We look for the pressure that brings the mean nearest-neighbour distance of Ba2SnO4 (I4/mmm) to 2.231 Å, allowing a deviation of 0.002 Å. Each run uses rigid-ion Morse in LAMMPS 22 Jul 2025. Only the settings 0, 1.5, 3 and 4.5 GPa are available for the runs, so the answer has to be one of these.

Starting at 0 GPa, we obtain 2.242 Å.

It is known that pressure usually brings the atoms closer together. Since the value so far is too high, this points the search toward 1.5 GPa, and that setting gives 2.230 Å.

No more runs are needed, since this result is within the tolerance of the target.